### Selection by longitudinal speed of sound among crystals of space group Ama2

From a set of 9 crystals of space group Ama2, a crystal with a longitudinal speed of sound of 5.024 km/s, within 0.100 km/s, is to be found by successive PET-MAD-S 1.6 calculations with UPET. The volume per atom of each candidate, as known from earlier calculations, is listed in the following table.

| candidate | volume per atom (Å³) |
|---|---|
| ZnCu2GeSe4 | 21.84 |
| Ba2SnS4 | 30.78 |
| NbW3 | 16.68 |
| HfNbN2 | 11.08 |
| ZnBeGeSnP4 | 20.06 |
| SnPb2S4 | 26.97 |
| GaInCdS4 | 24.80 |
| Al2CuAgTe4 | 29.29 |
| Cu2HgGeTe4 | 29.04 |

The choice of candidates is guided by earlier results for crystals of space group Ama2, in which those with a larger volume per atom mostly show a lower longitudinal speed of sound. For Cu2HgGeTe4, chosen as the starting candidate, the longitudinal speed of sound is found to be 3.220 km/s. The result lies below the target, and the next candidate is therefore ZnBeGeSnP4, whose volume per atom is smaller at 20.06 Å³. A value of 5.807 km/s is obtained. The target is estimated at a volume per atom of about 22.78 Å³ by a straight line through the last two points, and ZnCu2GeSe4, with 21.84 Å³, is the closest remaining choice. It gives 4.231 km/s. The wanted crystal could not be located among the candidates examined. It is inferred from the results and the governing rule that its volume per atom lies between 20.06 Å³ and 21.84 Å³, a range in which no untried candidate is found. Across the three runs performed, the closest value, 5.807 km/s, was computed for ZnBeGeSnP4.